Pressure as a control on the band gap of W3MoO12 (Cm)

This exercise finds the pressure giving W3MoO12 (Cm) a band gap of 1.474 eV, within 0.002 eV. All runs are r2SCAN calculations in VASP. The choice of settings is limited to 0, 2.5, 5 and 10 GPa.

The search begins at 10 GPa, with a result of 1.426 eV. The first result, taken at an end of the range, was too low. This leaves only one direction open. Running with 5 GPa gives 1.470 eV.

The direction was right, the step too short. Going further to 2.5 GPa gives 1.481 eV. The search ends without a setting inside the tolerance. The results for 2.5 GPa and 5 GPa, which are neighbours, enclose the target of 1.474 eV. Of these, 5 GPa comes closest with 1.470 eV. Drawing a straight line between them gives about 4.1 GPa for the target.